Adjusting pressure to reach a set lattice parameter a for Ba2TaBiO6 (R-3)

Search over the pressure for Ba2TaBiO6 (R-3), target lattice parameter a 5.975 Å, tolerance 0.008 Å. Method PBEsol, program SIESTA 5.4.2. The calculations can be done at 0, 5, 10, 15 and 20 GPa and at no other settings.

The first calculation, at 0 GPa, yields 6.102 Å. Value too high at this point. Because pressure usually shortens the lattice parameters, the correction points toward 10 GPa. Run at 10 GPa: 5.994 Å.

Not yet far enough. Continuing in the same direction to 15 GPa gives 5.953 Å. The target 5.975 Å falls between the results of the neighbouring settings 10 GPa and 15 GPa. Neither is within tolerance. Best available: 10 GPa, 5.994 Å. By linear interpolation the target would be reached near 12.3 GPa.